The workflow calculates the volume per atom of 13 crystals that contain selenium, one at a time. It stops when a result lies within 0.5 Å³ of 33.2 Å³. The calculations use PBE in VASP 6.6.1.

The search uses the known mean atomic mass of each candidate, given below.

| candidate | structure | mean atomic mass (u) |
|---|---|---|
| TaVTe4Se4 | P2 | 105.82 |
| HgSnTeSe | Ima2 | 131.47 |
| Zn2CdHgSe4 | P3m1 | 94.96 |
| NaAsSeS | R3m | 52.24 |
| Sc2GeTe2Se2 | I-4m2 | 82.24 |
| Pb3Te2Se | P-3m1 | 159.30 |
| InCuSe2 | R3m | 84.08 |
| Mg4Se3S | Pm-3m | 45.77 |
| BiSbSe3 | Pmc2_1 | 113.53 |
| Zn8SeS7 | P3m1 | 51.65 |
| Ba2Zr2Te3Se3 | P-6m2 | 107.68 |
| SrTiSnPbSe6 | F-43m | 93.52 |
| Hg5Te3Se2 | R3m | 154.37 |

Earlier results cover crystals that contain selenium. They show that a higher mean atomic mass mostly comes with a larger volume per atom. The workflow uses this to pick candidates.

The search starts with NaAsSeS. The result is 22.1 Å³. Since the value is too low, the next crystal needs a higher mean atomic mass. HgSnTeSe has a mean atomic mass of 131.47 u. Its calculated value is 29.9 Å³. The value is too low. Pb3Te2Se is calculated next, because its mean atomic mass of 159.30 u is higher. The result is 33.5 Å³. Its result matches the target of 33.2 Å³ within the tolerance. This crystal is the one sought.